Among 10 crystals of space group R3m, the task is to identify a crystal whose density of states near the Fermi level equals 0.894 states/eV per atom within 0.030 states/eV per atom. Each candidate in turn is calculated with r2SCAN in GPAW. The volume per atom of each candidate, known from earlier calculations, is listed in the table below.

```
candidate	volume per atom (Å³)
ZnCuSe2	21.4
ZrNbSiC	15.1
VGe2Sb	20.0
NbVSiN	12.6
Si3Ge3PbC	20.1
AlCu2Ag	13.7
CdSnTeS	26.3
ZrPbPI	29.8
AlBSbAs	21.2
InAuSe2	22.8
```

Earlier results suggest a useful rule for crystals of space group R3m: where the volume per atom is larger, the density of states near the Fermi level is mostly lower. The search followed this rule in choosing candidates.

1. As a starting point, CdSnTeS is calculated, giving a density of states near the Fermi level of 0.053 states/eV per atom.
2. Since the result lies below the target, the next candidate should have a smaller volume per atom. This is NbVSiN, with 12.6 Å³, and its calculation gives 0.898 states/eV per atom.

This crystal therefore meets the target of 0.894 states/eV per atom, and no further candidates need to be examined.